Selecting from point defects in crystals that contain germanium by maximum gap near the Fermi level

Among 8 point defects in crystals that contain germanium, we seek one with a maximum gap near the Fermi level of 0.63 eV ± 0.04 eV, computing candidates in turn with optB88-vdW using CP2K.

Each candidate's change in volume per atom, taken from earlier calculations, is listed in the table.

\begin{tabular}{lrrr}
\hline
candidate & crystal structure & defect & change in volume (\%) \\
\hline
ScGe2SbTe5 & P3m1 & 5\% Bi & 0.66 \\
GeSb2Se4 & R3m & Cd-doped, cell of 28 atoms & -1.15 \\
HfTiGe2O8 & Pmm2 & 6.25\% Cl & 3.15 \\
GeSnO4 & Cmmm & Si-doped, cell of 24 atoms & -2.34 \\
Si5Ge & C2/m & Sb-doped, cell of 24 atoms & 1.67 \\
Mg2GeSnO6 & R3 & In-doped, cell of 40 atoms & 3.20 \\
SiGe2 & C2/m & B-doped, cell of 24 atoms & -4.13 \\
Si7Ge3 & Imm2 & 6.67\% As & -0.16 \\
\hline
\end{tabular}

Earlier results for point defects in crystals that contain germanium show that a larger change in volume per atom mostly goes with a larger maximum gap near the Fermi level, which guides the choice.

Cd-doped GeSb2Se4 is tried first, with a maximum gap near the Fermi level of 0.31 eV. This is too low, so a crystal with a larger change in volume per atom follows: ScGe2SbTe5 with 5% Bi (0.66 %), giving 0.36 eV. To raise the result, the next candidate has a larger change in volume per atom: Sb-doped Si5Ge at 1.67 %, yielding 0.67 eV. This crystal is the one sought, and the search ends.